**ZrO2 (P4_2/mnm): finding the biaxial strain in the (100) plane for a given mean nearest-neighbour distance**

We seek the biaxial strain in the (100) plane at which ZrO2 (P4_2/mnm) has a mean nearest-neighbour distance of 2.096 Å (tolerance 0.001 Å). The mean nearest-neighbour distance is calculated with rigid-ion Morse, using LAMMPS. Only -2.4, -1.2, 0, +1.2 and +2.4 % may be used as settings for the runs.

A first calculation at 0 % yields 2.091 Å. At present the value is too low. It is known that stretching a crystal usually moves its atoms apart, so the search moves to +2.4 %. This gives 2.096 Å. That is close enough to the target, so we stop here.